Locating a desired value of shear modulus among crystals of space group R32 that contain oxygen

Among 9 crystals of space group R32 that contain oxygen, a crystal with a shear modulus of 44.82 GPa, within 2.00 GPa, was sought by calculating the shear modulus of one candidate after another with r2SCAN in the unnamed plane-wave code. The candidates and their formation energy, as known from earlier calculations, are set out below.

```json
[
  {"candidate": "LiTa2AgO6", "formation energy (eV/atom)": -2.5575},
  {"candidate": "YInO3", "formation energy (eV/atom)": -2.8046},
  {"candidate": "ZnSnO3", "formation energy (eV/atom)": -1.7151},
  {"candidate": "CrBiO3", "formation energy (eV/atom)": -1.6444},
  {"candidate": "YGaO3", "formation energy (eV/atom)": -2.8235},
  {"candidate": "AlGaO3", "formation energy (eV/atom)": -2.6791},
  {"candidate": "YTlO3", "formation energy (eV/atom)": -2.2742},
  {"candidate": "ScGaO3", "formation energy (eV/atom)": -2.9084},
  {"candidate": "YAlO3", "formation energy (eV/atom)": -3.3773}
]
```

For crystals of space group R32 that contain oxygen, earlier calculations indicate that the shear modulus is mostly lower where the formation energy is higher. The search made use of this.

The search begins with ZnSnO3, which gives 61.07 GPa.

This is too high, so a crystal with a higher formation energy is taken next: CrBiO3, with a formation energy of -1.6444 eV/atom. It gives 44.63 GPa.

This crystal is therefore the one that was sought, and the search ended there.